The task is to find, among 12 crystals that contain tantalum, one whose formation energy is −1.02 eV/atom to within 0.03 eV/atom. Each candidate is calculated in turn with PBE+D3(BJ) in GPAW.

To guide the search, we use the mean atomic mass of each candidate, which is already available:

| candidate | structure | mean atomic mass (u) |
|---|---|---|
| TaBi2SbCl2 | P-6m2 | 132 |
| TaSeS | P2_1/m | 97 |
| TaPtS4 | P2/m | 84 |
| TaWO4 | P-6m2 | 71 |
| HfTaW2Se8 | P-6m2 | 113 |
| TaReMo2Te4S4 | Pm | 100 |
| TaMo2SeS5 | Cm | 68 |
| TaBiSe4 | P2/m | 118 |
| Ta3VTe8 | P3m1 | 135 |
| TaPt2Se2S4 | P-3m1 | 95 |
| TaSn2Se2S4 | P3m1 | 78 |
| HfTaVSe6 | P3m1 | 98 |

For crystals that contain tantalum, earlier results suggest that the formation energy tends to be higher when the mean atomic mass is higher. We let this guide the search.

Our first choice is TaReMo2Te4S4, which gives −0.60 eV/atom. The result is above the target. The next candidate should have a lower mean atomic mass, so we take TaSn2Se2S4 (78 u) and obtain −0.63 eV/atom. We are above the target, so we move to TaMo2SeS5, with a lower mean atomic mass of 68 u. Its result is −1.02 eV/atom. Since this crystal meets the target, the search is finished after three runs.